Out of 10 crystals of three elements, which one has a minimum direct gap of 0.522 eV, to within 0.100 eV? I calculated the candidates one by one with LDA in SIESTA 5.4.2. For the structures themselves, a relaxation with r2SCAN was done first, and these calculations start from it. For each candidate, the known mean atomic mass is given in the following table.

| candidate | mean atomic mass (u) |
|---|---|
| Ga5P4N (Imm2) | 49 |
| GeSn3O8 (P312) | 46 |
| Ga8As5P3 (P2) | 64 |
| Zr3TiO8 (Pmm2) | 37 |
| InAlN2 (Pmn2_1) | 42 |
| Ca3MgO4 (Pmmm) | 26 |
| KBiO2 (R-3m) | 70 |
| Ca3WO6 (R-3) | 40 |
| InTlSe2 (I4/mcm) | 119 |
| ScAlO3 (Cm) | 24 |

Earlier results show that, for crystals of three elements, those with a higher mean atomic mass mostly have a smaller minimum direct gap. The choice of candidates follows this. The first candidate, InAlN2, gives 1.202 eV. Too high, so the next choice is Ga8As5P3, whose mean atomic mass is higher at 64 u. The result is 0.887 eV. This is too high. Going to a higher mean atomic mass leads to KBiO2, at 70 u, which gives 1.660 eV. The rule of thumb fails for KBiO2, whose result is further off. The mean atomic mass is only part of the picture, so the search continues. Since the result is too high, I moved to a crystal with a higher mean atomic mass, namely InTlSe2 (119 u), which gives 0.568 eV. So this is the one, and the search ends after four runs.